Candidates are calculated one after another until one has an elastic constant C11 of 70.5 GPa, within 3.0 GPa. The pool holds 8 crystals that contain chlorine. The method is r2SCAN+rVV10 in the unnamed code. The mean nearest-neighbour distance of every candidate is known from earlier calculations. It is listed below.

```
candidate          mean nearest-neighbour distance (Å)
ZnCl2 (R-3m)                                    2.4539
NiCl2 (R-3m)                                    2.3886
PbCl2 (P3m1)                                    2.9100
MnCl2 (R-3m)                                    2.5281
TiAsCl (P3m1)                                   2.5043
CoCl2 (R-3m)                                    2.4279
CdCl2 (R-3m)                                    2.6375
Cs2TiBr3Cl3 (R3m)                               2.7011
```

The choice of candidate follows a rule for crystals that contain chlorine. In earlier results, a larger mean nearest-neighbour distance mostly came with a lower elastic constant C11.

For PbCl2, the first candidate, the elastic constant C11 is 39.6 GPa. A result that is too low calls for a smaller mean nearest-neighbour distance. The candidate Cs2TiBr3Cl3 has 2.7011 Å. It yields 28.1 GPa. The calculation for Cs2TiBr3Cl3 did not bring the target closer. Clearly the mean nearest-neighbour distance does not decide alone. The search continues. A result that is too low calls for a smaller mean nearest-neighbour distance. The candidate ZnCl2 has 2.4539 Å. It yields 85.7 GPa. If the last two results are joined by a straight line, the target corresponds to a mean nearest-neighbour distance of roughly 2.5191 Å. Among those not yet calculated, MnCl2 (2.5281 Å) is nearest, and the result is 69.5 GPa. This result meets the target of 70.5 GPa. The search ends with this crystal.